For NbN (NiAs type), the pressure is varied until the volume per atom equals 10.11 Å³ within 0.03 Å³. Each run uses PBE in VASP 6.6.1. Only the settings 0, 5, 10, 15 and 20 GPa are accessible to the calculations.

A first calculation at 0 GPa gives 10.71 Å³. The current value is too high. Since pressure lowers the volume per atom, the next run moves to 10 GPa, which gives 10.40 Å³. Fitting a straight line to the last two results puts the target near 19.4 GPa. The run is made at 20 GPa, the nearest available setting, and gives 10.13 Å³. This is within the tolerance of the target, and the search stops after three runs.